Task: find the biaxial strain in the (0001) plane that gives SiSn2C (R3m) an in-plane stress of 0.622 GPa, within 0.100 GPa. The answer comes from PBE calculations done in CP2K. Runs can only be done at -1, -0.5, +0.5 and +1 %.

Starting at −1 %, the calculation gives −1.430 GPa. So far the result is too low. It is known that more stretching needs more tensile stress. This points to −0.5 % as the next setting, which gives −0.708 GPa. By a linear estimate from the last two runs, the target lies at about +0.42 %. The next run uses the nearest setting, +0.5 %, and gives 0.686 GPa. That lies within the tolerance around the target of 0.622 GPa. The search stops here.